The target is a formation energy of −0.314 eV/atom, within 0.020 eV/atom, among 10 crystals of space group Ama2. Each candidate is calculated in turn with MACE-MPA-0, using MACE 0.3.16.

From earlier calculations, the mean nearest-neighbour distance of every candidate is already known:

| candidate | mean nearest-neighbour distance (Å) |
|---|---|
| Ag2GePbTe4 | 2.7385 |
| Ta2NbSb | 2.7230 |
| Ag2GePbSe4 | 2.5471 |
| VCr2Sn | 2.4079 |
| Ga4Sb2AsP | 2.4647 |
| Ag2GePbS4 | 2.3991 |
| TiW3 | 2.5859 |
| MgGeSbAs | 2.5594 |
| NbVN2 | 2.1126 |
| ZnAg2SnS4 | 2.4202 |

Earlier results for crystals of space group Ama2 show that those with a larger mean nearest-neighbour distance mostly have a higher formation energy. This guides the choice among the candidates.

The search opens with TiW3, whose formation energy comes out as 0.061 eV/atom. With the result too high, Ag2GePbS4 is chosen for its smaller mean nearest-neighbour distance of 2.3991 Å. It returns −0.316 eV/atom. After two runs, Ag2GePbS4 is found to meet the target with a result of −0.316 eV/atom.